Search over pressure for a target density of YSn3 (Fm-3m)

The aim is to find the pressure at which YSn3 (Fm-3m) has a density of 7.151 g/cm³, within 0.020 g/cm³. Each run is a PBEsol calculation in the unnamed code. No settings other than 0, 1, 2 and 3 GPa can be run.

Run 1, at 0 GPa: 6.936 g/cm³. The result so far is too low, and pressure raises the density. This points to 2 GPa. Result: 7.158 g/cm³.

This is within the tolerance, and the search ends after two runs. Exactly 7.151 g/cm³ corresponds to roughly 1.94 GPa, interpolated between the runs.